The question considered here is which of 12 point defects in crystals that contain gallium has a maximum gap near the Fermi level of 3.2 eV, within 0.1 eV. The maximum gap near the Fermi level is calculated for one candidate at a time with PBE in Quantum ESPRESSO.

The table below gives, for each candidate, the distance to the site's neighbours obtained in earlier calculations.

```
candidate   crystal structure                      defect  mean distance to neighbours (Å)
Al2Ga2AsP3               Amm2                      25% Cd                             2.52
InGaZnO4                  R3m                      25% Si                             1.78
ScAlGa2N4                P3m1  Zn-doped, cell of 32 atoms                             2.07
GaP               zinc blende   S-doped, cell of 32 atoms                             2.48
GaAl3N4                    Pm   O-doped, cell of 32 atoms                             2.03
GaN                  wurtzite  As-doped, cell of 36 atoms                             2.29
Al2GaN3                  Pmmm  Pb-doped, cell of 48 atoms                             2.29
AlGaO3                   C2/m                      25% Zn                             1.93
ScGa2InO6               P-3m1   P-doped, cell of 30 atoms                             2.54
Al3GaO6                    R3                    16.7% Si                             1.83
GaInN2                   R-3m  Si-doped, cell of 28 atoms                             1.98
Ga2O3                    R-3c                    12.5% Ge                             2.05
```

Within point defects in crystals that contain gallium, earlier calculations show that a smaller maximum gap near the Fermi level mostly accompanies a larger distance to the site's neighbours. Candidates are chosen with this in mind.

The search begins with Al2Ga2AsP3 with 25% Cd. Its maximum gap near the Fermi level is calculated to be 1.0 eV.

This is too low, so a crystal with a smaller distance to the site's neighbours is taken next: Al3GaO6 with 16.7% Si, whose distance to the site's neighbours is 1.83 Å. It gives 3.2 eV.

This value agrees with the target of 3.2 eV within the tolerance, so this crystal is the one sought.